The lattice thermal conductivity at 300 K of 14 crystals of space group Pmm2 is calculated one candidate after another with r2SCAN in the unnamed plane-wave code, until one is within 1 W/(m K) of 17 W/(m K). Each candidate is listed below with its known mean atomic mass.

| candidate | mean atomic mass (u) |
|---|---|
| Al6Sb5P | 67 |
| Zn3CdTe4 | 102 |
| Al3InAsP3 | 45 |
| MgZn5S6 | 45 |
| ZnCdSeS | 72 |
| GaIn3As4 | 89 |
| GaIn3Sb4 | 113 |
| MgZn5Te6 | 93 |
| Al3GaAsP3 | 40 |
| ZnCdTeSe | 96 |
| Ga6Sb5P | 88 |
| MgZn5Se6 | 69 |
| Al3InSb4 | 85 |
| Ga2In2Sb3As | 101 |

For crystals of space group Pmm2, earlier results indicate that the lattice thermal conductivity at 300 K is mostly lower when the mean atomic mass is higher. This rule guided the next choice.

1. For the first candidate, Zn3CdTe4, the result is 8 W/(m K).
2. Because the result is too low, Al3InSb4 is calculated next, as its mean atomic mass of 85 u is lower. It gives 20 W/(m K).
3. From the last two results, a linear estimate gives roughly 89 u for the mean atomic mass. The candidate left that comes nearest is GaIn3As4 (89 u). It gives 17 W/(m K).

This is the crystal being searched for, and the search ends after three runs.